The question addressed here is which of 12 crystals that contain oxygen reaches a minimum direct gap of 3.52 eV, with a tolerance of 0.10 eV. It is answered by calculating the minimum direct gap with LDA in SIESTA, candidate by candidate.

Earlier calculations provide the formation energy for every candidate, as given in the following table.

| candidate | structure | formation energy (eV/atom) |
|---|---|---|
| CdTiO3 | Pna2_1 | -2.708 |
| SnO | wurtzite | -1.087 |
| NaBO2 | I-42d | -2.623 |
| SrCaZr2O6 | P4/mmm | -3.680 |
| Na3TaNb2O9 | Amm2 | -2.946 |
| GeSb2O6 | P-31m | -1.432 |
| Zn3AlInO6 | R3m | -2.284 |
| CaHfAl2O6 | P4/mmm | -3.464 |
| ZnSn3O4 | P4mm | -1.536 |
| Sr2ZrHfO6 | I4/m | -3.857 |
| YScO3 | R-3c | -3.944 |
| SrZrO3 | P4mm | -3.765 |

For crystals that contain oxygen, previous results show a tendency for the minimum direct gap to be smaller where the formation energy is higher. This is used to guide the search. The initial calculation, for YScO3, returns 3.71 eV. With the value too high, SrZrO3 is chosen next for its higher formation energy of -3.765 eV/atom. The calculation returns 3.55 eV. The result is within the tolerance, and the search ends with this crystal.